Task: tune the pressure until HfSnPb2O6 (P4/mmm) has a lattice parameter c of 8.0025 Å, within 0.0100 Å. All runs are PBEsol in VASP 6.6.1. The available settings are limited to 0, 5, 10, 15 and 20 GPa, and the answer must be sought among these.

At 0 GPa the first run comes out at 8.1331 Å. 10 GPa is the next setting to try, since the current value is too high and pressure usually shortens the lattice parameters. It comes out at 7.9996 Å. That is within the tolerance, so the search stops here after two runs.